At which biaxial strain in its plane does the band gap of LaLuGeI2 (single layer) come to 0.29 eV, to within 0.01 eV? Calculations with PBE in Quantum ESPRESSO 7.5 are used to answer this. All structures used here were previously relaxed with PBEsol. Calculations are available only at the following settings: -1.2, 0, +1.2 and +2.4 %.

A first calculation at +2.4 % returns 0.47 eV. At the extreme setting used first, the value was too high. This leaves only the settings on one side to be tried. The run at +1.2 % gives 0.38 eV. A linear estimate based on the last two results places the target near 0.0 %. The closest setting that can be used is 0 %, and it yields 0.29 eV. The deviation from the target is within the tolerance, and the search stops here.